**Finding the biaxial strain in the (11-20) plane at which GaN (wurtzite) reaches a target volume per atom**

We look for the biaxial strain in the (11-20) plane at which GaN (wurtzite) has a volume per atom of 11.616 Å³. A difference of 0.030 Å³ is allowed. The runs use r2SCAN in VASP 6.6.1. We can only run the calculation at 0, +1.2, +2.4 and +3.6 %. No other settings are available.

Our first calculation is at +3.6 %. It yields 12.039 Å³.

The last run gives a value that is too high. The next setting follows from the fact that stretching a crystal usually gives it more volume. It is +2.4 %, and it gives 11.826 Å³.

Fit a straight line to the last two points. It predicts the target at about +1.2 %. So we try +1.2 %, which gives 11.625 Å³.

This meets the target. The search is over after three runs.

All runs described above are listed here in order.

| strain (%) | volume per atom (Å³) |
|---|---|
| 3.6 | 12.039 |
| 2.4 | 11.826 |
| 1.2 | 11.625 |